This section searches 13 crystals of four elements for one with a mean nearest-neighbour distance of 2.241 Å within 0.040 Å. Each candidate's mean nearest-neighbour distance is calculated in turn with PBEsol, using VASP 6.6.1.

The search is guided by the mean atomic mass, which is already known for all candidates:

```
candidate           mean atomic mass (u)
HfCoNi2Si4 (Pm)                       58
Sr2TiMoTe6 (P-3m1)                   108
InAu3BiSb (Cmmm)                     173
Mn2GaNi4Pb (R-3m)                     78
AlGaCu2O4 (P-31m)                     36
AlGaFePd (P4mm)                       65
HfSiN2O (Cm)                          50
NbPtSiP (P4/nmm)                      87
Li6Sb2Se5S (P1)                       51
Al4In2Sb3As3 (Cm)                     77
Sc2Al2GaSb5 (Cm)                      82
InCu2AuSn2 (I4mm)                    113
Zr3Hf2TiN6 (P3m1)                     64
```

For crystals of four elements, previous results indicate that the mean nearest-neighbour distance is mostly larger where the mean atomic mass is higher, and the search makes use of this.

InAu3BiSb is taken first, and its mean nearest-neighbour distance is 2.815 Å. With the value above the target, a candidate with a lower mean atomic mass is needed, and InCu2AuSn2 (113 u) gives 2.708 Å. The result lies above the target. The next choice, Zr3Hf2TiN6, has a lower mean atomic mass of 64 u and gives 2.224 Å. That matches the target of 2.241 Å to within tolerance, so this crystal is the one sought, found after three runs.